Which of the crystals of space group C2 has the wanted formation energy?

Which of 10 crystals of space group C2 has a formation energy of −1.27 eV/atom, to within 0.04 eV/atom? We calculate the formation energy for one candidate at a time, using PBEsol in VASP. From earlier calculations we have the mean nearest-neighbour distance for each candidate. These values are shown below.

| candidate | mean nearest-neighbour distance (Å) |
|---|---|
| CoCuF8 | 1.7545 |
| HfSn3Se2S6 | 2.5547 |
| GaAlN2 | 1.8953 |
| NbNiSi2Ge2 | 2.5779 |
| ZrNiSi2Ge2 | 2.6145 |
| Sc2GaInB2N6 | 1.7007 |
| In2CdSe2S2 | 2.5221 |
| Hf2Se3S | 2.4516 |
| Cd2Cu2Ag2GeSnSe8 | 2.4534 |
| V2ZnCdO7 | 1.7859 |

For crystals of space group C2, earlier results indicate that mean nearest-neighbour distance and formation energy mostly rise together: those with a larger mean nearest-neighbour distance tend to have a higher formation energy. We let this steer the search. The search opens with GaAlN2, whose formation energy is −0.89 eV/atom. This is too high, so we turn to a crystal with a smaller mean nearest-neighbour distance: CoCuF8, whose mean nearest-neighbour distance is 1.7545 Å. It gives −1.28 eV/atom. With this result the search ends, since the crystal matches the target of −1.27 eV/atom.